Which of 11 point defects in crystals that contain yttrium has a defect formation energy of 4.868 eV, to within 0.300 eV, is determined by calculating one candidate after another with r2SCAN+rVV10 in the unnamed plane-wave code.

The following table lists the outward shift of the neighbours of the candidates as determined in earlier calculations.

| candidate | crystal structure | defect | mean outward shift of neighbours (Å) |
|---|---|---|---|
| YIr2Si2 | I4/mmm | Y vacancy, cell of 24 atoms | 0.0 |
| Y3Sc4InN8 | Pmmm | Y-on-Sc antisite, cell of 32 atoms | 0.1 |
| YNbO4 | C2/c | Y vacancy, cell of 23 atoms | 0.2 |
| Y3Sc4N7 | C2/m | Y vacancy (site 2 of 2), cell of 41 atoms | 0.2 |
| Y2Mn2O7 | Fd-3m | Mn vacancy, cell of 43 atoms | 0.1 |
| Y2ScAlO6 | R3 | O vacancy (next to 1 Al, 1 Sc and 2 Y), cell of 39 atoms | 0.0 |
| Y2CS | R-3m | S vacancy, cell of 27 atoms | 0.0 |
| YPtBi | half-Heusler | Pt-on-Y antisite, cell of 24 atoms | -0.1 |
| YTaO4 | P2/c | O vacancy (4-fold site), cell of 23 atoms | 0.0 |
| La3YO6 | P3m1 | O vacancy (site 5 of 6), cell of 39 atoms | 0.1 |
| YScInN3 | P3m1 | In vacancy (site 2 of 2), cell of 35 atoms | 0.1 |

Candidates were chosen with reference to earlier results for point defects in crystals that contain yttrium, which show that a larger outward shift of the neighbours mostly goes with a higher defect formation energy. The search is started with the Mn vacancy in Y2Mn2O7, which gives 12.466 eV. A crystal with a smaller outward shift of the neighbours is required because the result lies above the target. The Pt-on-Y antisite in YPtBi, with an outward shift of the neighbours of -0.1 Å, is calculated next and gives 5.024 eV. For the Pt-on-Y antisite in YPtBi, the calculated 5.024 eV meets the target of 4.868 eV, so no further candidates are calculated.